Among 13 crystals of space group I4/mmm, we look for one whose maximum zone-centre phonon frequency without LO shift comes to 239.8 cm⁻¹, allowing 6.0 cm⁻¹ either way. We calculate the maximum zone-centre phonon frequency without LO shift with MEAM in LAMMPS, one crystal at a time. We already know the mean atomic mass of every candidate. It is shown in the table below.

| candidate | mean atomic mass (u) |
|---|---|
| Co2Ni | 59 |
| FeCo8 | 59 |
| Ni5Pd3 | 77 |
| Fe4Ni | 56 |
| Ni2Pd | 75 |
| FePd3 | 94 |
| Ni8W | 73 |
| FeCo2Ni2 | 58 |
| V4Pd5 | 82 |
| Al3Fe4 | 43 |
| CoNi3 | 59 |
| CoCu2 | 62 |
| MnNi4 | 58 |

When we choose among the candidates, a pattern from earlier results helps. In crystals of space group I4/mmm, those with a higher mean atomic mass mostly have a lower maximum zone-centre phonon frequency without LO shift. First we take Co2Ni, for which the maximum zone-centre phonon frequency without LO shift is 279.8 cm⁻¹. Since the value exceeds the target, the next candidate should have a higher mean atomic mass. The calculation for Ni8W, whose mean atomic mass is 73 u, gives 299.4 cm⁻¹. The result for Ni8W does not follow the rule of thumb and moves away from the target. So we should not rely on the mean atomic mass alone. The search continues. To bring the value down, a crystal with a higher mean atomic mass is needed. V4Pd5, with a mean atomic mass of 82 u, gives 239.4 cm⁻¹. Because this result is within the tolerance, this crystal is the one we were looking for.